Which of these 10 crystals of space group P-43m reaches a bulk modulus of 76.0 GPa, to within 1.0 GPa? To find out, we run PBE+D3(BJ) calculations in CP2K 2026.2, one crystal after another.

Here is the mean nearest-neighbour distance for each candidate, as found in earlier calculations.

| candidate | mean nearest-neighbour distance (Å) |
|---|---|
| Ga4SbAs3 | 2.5080 |
| Cd4Te3Se | 2.7427 |
| Ga4As3P | 2.4165 |
| Al4As3P | 2.4120 |
| Zn4Te3Se | 2.5592 |
| Al4Sb3As | 2.5644 |
| Cd4TeSe3 | 2.6901 |
| Al4AsP3 | 2.3783 |
| Al4PN3 | 1.9888 |
| GePb4C3 | 2.4188 |

Previous results for crystals of space group P-43m show bulk modulus mostly decreasing as mean nearest-neighbour distance increases, so the candidates are chosen with that in mind.

1. The first candidate is Al4AsP3, and its bulk modulus comes out at 83.3 GPa.
2. Too high, so we pick a candidate with a larger mean nearest-neighbour distance. GePb4C3 has 2.4188 Å and gives 60.3 GPa.
3. That is too low, so we move to a crystal with a smaller mean nearest-neighbour distance: Al4As3P, at 2.4120 Å. It gives 75.9 GPa.

Since the value is within the tolerance, this is the crystal the search was meant to find.